Which of 10 crystals that contain beryllium has a minimum direct gap of 6.01 eV, within 0.20 eV? We calculate the minimum direct gap with HSE06@PBE in GPAW, one candidate at a time. The geometries rest on r2SCAN, with which we relax each crystal before the calculations reported here. Each candidate comes with a known mean atomic mass, listed here.

```
candidate   structure  mean atomic mass (u)
ZnBeTeS            Cm                    59
ZnBeCdSe3        P3m1                    71
BePb2SeS2        P3m1                    94
Be4HgTe5          I-4                    87
MgBe2As2        P-3m1                    38
KBe2BO3F2         R32                    17
Be3Cd3SeS5       P3m1                    50
Be4TeSe3        P-43m                    50
Be3HgSe2S2       Pmm2                    56
BeMoO4          F-43m                    28
```

The choice of the next candidate follows a trend seen in earlier results for crystals that contain beryllium: a higher mean atomic mass mostly comes with a smaller minimum direct gap.

A first calculation, for BePb2SeS2, returns 1.95 eV. We are below the target and move to Be3Cd3SeS5, whose mean atomic mass of 50 u is lower. This gives 2.60 eV. The value lies below the target. We therefore choose KBe2BO3F2, with a lower mean atomic mass of 17 u, and obtain 8.16 eV. From a linear estimate through the last two points, the target requires a mean atomic mass near 30 u. The nearest remaining candidate is BeMoO4, at 28 u, which gives 6.04 eV. This is the crystal the search looks for, and the search ends after four runs.